Which of 10 crystals of space group Imm2 has an effective hole mass of 1.528 mₑ, within 0.050 mₑ? To answer this, we calculated the effective hole mass of the candidates one at a time, with PBEsol in VASP.

For each of the candidates, the minimum direct gap is available from previous calculations, as shown below.

\begin{tabular}{lr}
\hline
candidate & minimum direct gap (eV) \\
\hline
MgCd2S3 & 1.68 \\
Zn5Te2Se3 & 0.77 \\
MgCd2Se3 & 1.11 \\
ZrHfSnPbO6 & 2.02 \\
CsRbO2 & 1.83 \\
Al2GaIn2P5 & 1.42 \\
CaTi2PbO6 & 1.96 \\
Zn7Se6S & 1.28 \\
MgCd2Te3 & 1.19 \\
HfSi2GeO8 & 2.77 \\
\hline
\end{tabular}

Earlier results for crystals of space group Imm2 show that those with a larger minimum direct gap mostly also have a larger effective hole mass, and this was used to guide the choice of candidates.

We began with ZrHfSnPbO6 and obtained an effective hole mass of 0.594 mₑ.

The result was too low. We therefore chose a candidate with a larger minimum direct gap, HfSi2GeO8 with 2.77 eV, and obtained 1.545 mₑ.

With this result the sought crystal had been found, and no further candidates were examined.